Calculations with MACE-MPA-0+D3(BJ) in MACE 0.3.16 are made, candidate by candidate, to find which of 9 crystals that contain tin reaches a mean nearest-neighbour distance of 1.9698 Å within 0.0300 Å. Each candidate is listed below with its known mean atomic mass.

```json
[
  {"candidate": "ZrSnSeS3 (P3m1)", "mean atomic mass (u)": 64},
  {"candidate": "GeSnO4 (P-42_1m)", "mean atomic mass (u)": 43},
  {"candidate": "MgCdSn2O4 (Pm)", "mean atomic mass (u)": 55},
  {"candidate": "SiGeSnN4 (Pm)", "mean atomic mass (u)": 39},
  {"candidate": "Sn5Se2S8 (P3m1)", "mean atomic mass (u)": 67},
  {"candidate": "ZnSnO2 (P4/nmm)", "mean atomic mass (u)": 54},
  {"candidate": "MgSn5O6 (Cm)", "mean atomic mass (u)": 59},
  {"candidate": "BaCaSn2O6 (I-42m)", "mean atomic mass (u)": 51},
  {"candidate": "SiGeSn2O8 (Imm2)", "mean atomic mass (u)": 39}
]
```

Earlier results for crystals that contain tin show that those with a higher mean atomic mass mostly have a larger mean nearest-neighbour distance. For crystals that contain tin, this is used to guide the choice.

The first candidate is ZrSnSeS3, with a calculated mean nearest-neighbour distance of 2.5916 Å.

A lower mean atomic mass is sought because the last value is too high. The candidate GeSnO4 (43 u) is taken and gives 1.9358 Å.

With the result too low, BaCaSn2O6 is calculated next, as its mean atomic mass of 51 u is higher. The value obtained is 2.1820 Å.

The search is closed without a match. A mean atomic mass between 43 u and 51 u is called for by the results and the search rule, but none of the untried candidates lies in that interval. The nearest value was found for GeSnO4 (1.9358 Å).